# LaAgO3 (cubic perovskite): finding the pressure that gives the wanted density

This page records a search for the pressure that brings the density of LaAgO3 (cubic perovskite) to 7.658 g/cm³ (tolerance 0.030 g/cm³), using PBE in CP2K. Runs are possible at 0, 5, 10 and 15 GPa and at no other settings.

I began with 0 GPa and got 7.048 g/cm³. The result so far is too low. Since pressure raises the density, I moved to 5 GPa, which gives 7.275 g/cm³. Drawing a straight line through the last two results puts the target near 13.4 GPa. So next is 15 GPa, giving 7.666 g/cm³. This meets the target of 7.658 g/cm³ within the tolerance, and I stopped after three runs.